Which of the crystals that contain vanadium has the wanted shear modulus

Here, 11 crystals that contain vanadium are candidates, and the task is to find one whose shear modulus is 245.86 GPa, within 8.00 GPa. Shear modulus is calculated for each in turn with LDA in CP2K 2026.2. Each candidate's mean nearest-neighbour distance, known from earlier calculations, is given in the following table.

| candidate | structure | mean nearest-neighbour distance (Å) |
|---|---|---|
| VCo2Si2 | I4/mmm | 2.276 |
| VSi2 | P6_222 | 2.455 |
| VBr2 | CdI2 type | 2.575 |
| VSi2 | P6_422 | 2.455 |
| VSe2 | CdI2 type | 2.445 |
| VC | rock salt | 2.045 |
| Y2VAsO8 | I-4m2 | 1.789 |
| VI2 | CdI2 type | 2.780 |
| TiVCN | P4/mmm | 2.054 |
| VN | rock salt | 2.023 |
| VB | rock salt | 2.104 |

The choice is guided by earlier results for crystals that contain vanadium: those with a larger mean nearest-neighbour distance mostly have a lower shear modulus.

The search begins with TiVCN, which gives 223.98 GPa. Too low. Next comes VC, whose mean nearest-neighbour distance is smaller at 2.045 Å, and it gives 243.63 GPa. That value lies within the tolerance, and the search among crystals ends here after two runs.